The goal is a volume per atom of 17.67 Å³ for InCuAg2 (P3m1), with a tolerance of 0.03 Å³. We vary the biaxial strain in the (0001) plane and calculate each case with PET-MAD-S 1.6 in UPET 0.3.1. The choice is restricted. Runs are possible at -1.5, -0.75, 0, +0.75 and +1.5 %, and not at values in between.

A first calculation at +0.75 % gives 17.56 Å³. Here the result is too low. Since stretching a crystal usually gives it more volume, we can tell where to look rather than guess. The next run uses +1.5 %, and it yields 17.69 Å³. That value is near enough to the target, so we stop after two runs.